For SiGe2C (P3m1), the question was at which pressure its mean nearest-neighbour distance would equal 2.091 Å, within 0.003 Å. It was answered with GFN1-xTB calculations run in tblite. The calculations could be set up only at the following settings: 0, 4, 8, 12 and 16 GPa.

At 0 GPa, the first result was 2.148 Å. The last value was too high. The next setting, 8 GPa, was taken from the side indicated by the fact that pressure usually brings the atoms closer together, and the run gave 2.116 Å.

A straight line through the last two runs reached the target at about 14.2 GPa. The nearest available setting was 16 GPa, which gave 2.091 Å. This met the target within the tolerance. In all, three runs were made.